# On the share of O replaced by N required for a prescribed lattice parameter c of TiGeO4 (Cmmm)

We determine the share of O replaced by N at which the lattice parameter c of TiGeO4 (Cmmm) reaches 2.9241 Å to within 0.0010 Å, using PBEsol calculations performed with VASP. In the present work, only the settings 0, 6.25, 12.5 and 25 % were accessible to calculation.

The search starts at 6.25 % and returns 2.8985 Å.
The result falls short of the target. As the direction of the dependence is not yet known, a further run at 25 % is performed, yielding 2.9235 Å.
This value lies within the tolerance, and the search therefore ends after two runs.